Which biaxial strain in the (11-20) plane gives W3MoO12 (R-3) a minimum direct gap of 0.382 eV within 0.005 eV? Calculations with PBE in VASP answer this. No settings other than -1, 0, +1 and +2 % can be run.

The first run, at 0 %, gives 0.412 eV. The value is above the target. To see the direction of change, the next run is at +1 %, which gives 0.383 eV. With the result this close to 0.382 eV, within the tolerance, no further runs are needed. The search took two runs.